At which strain along [001] under uniaxial stress does the phonon-limited hole mobility at 300 K of Ca3SbN (Pm-3m) reach 268 cm²/(V s), within 1 cm²/(V s)? Calculations with PBEsol in Quantum ESPRESSO answer this. For the mobility, the bands were fitted to HSE06 in VASP, and the electron–phonon couplings come from a GGA in Quantum ESPRESSO. Calculations are available only at 0, +1.2, +2.4 and +3.6 %.

At 0 %, the first result is 273 cm²/(V s). Since the first run, at an extreme setting, came out too high, only the settings on one side remain. Setting +2.4 % follows and gives 259 cm²/(V s). A linear estimate from the last two runs puts the target near +0.9 %. The closest setting available is +1.2 %, which gives 266 cm²/(V s). Between the neighbouring settings 0 % and +1.2 %, the results pass the target 268 cm²/(V s) without either coming within the tolerance. Setting +1.2 % comes closest, with 266 cm²/(V s). By linear interpolation the target would be reached at about +0.9 %.